This search looks for the strain along [110] under uniaxial stress at which the density of MgSe (rock salt) comes to 4.046 g/cm³, within 0.006 g/cm³. Each run uses PBE in CP2K 2026.2. Only the values -1.5, 0, +1.5 and +3 % can be sampled in the calculations.

We start at +3 %. The result is 3.936 g/cm³. The value is too low at this point. We moved to +1.5 %, since stretching a crystal usually lowers its density. The new value is 3.972 g/cm³. The last two runs, joined by a straight line, point to about -1.6 %. At -1.5 %, the nearest available setting, the result is 4.046 g/cm³. The value is within the tolerance. No further runs are needed. The search took three runs.

For reference, every run is listed below in the order it was made.

```
strain (%)  density (g/cm³)
3                     3.936
1.5                   3.972
-1.5                  4.046
```